## Crystals of space group I-4m2: picking one by its elastic constant C11

Among 9 crystals of space group I-4m2, we want the one that reaches an elastic constant C11 of 398.35 GPa, within 10.00 GPa. We compute the elastic constant C11 with SevenNet-0+D3(BJ) in SevenNet, one crystal after another.

We know the volume per atom of every candidate from earlier calculations. The table shows them.

| candidate | volume per atom (Å³) |
|---|---|
| Lu2AsPO8 | 12.011 |
| ScTaSi2O8 | 10.485 |
| CdHg4S5 | 25.897 |
| Be4CdSe5 | 18.809 |
| ScTaSiGeO8 | 10.949 |
| ZrHfS4 | 22.273 |
| HfSi2SnO8 | 10.894 |
| Al3As2P | 21.868 |
| ZrHfO4 | 14.387 |

We lean on a trend from earlier results. In crystals of space group I-4m2, the ones with a larger volume per atom mostly show a lower elastic constant C11, and that tells us where to look.

1. Our first calculation, for ZrHfO4, gives an elastic constant C11 of 327.14 GPa.
2. The result is below the target, so we go for a smaller volume per atom. With ScTaSiGeO8, at 10.949 Å³, we get 367.92 GPa.
3. That lands too low. We choose ScTaSi2O8, which has a smaller volume per atom of 10.485 Å³, and get 399.13 GPa.

That is the one we want, so we stop the search after three runs.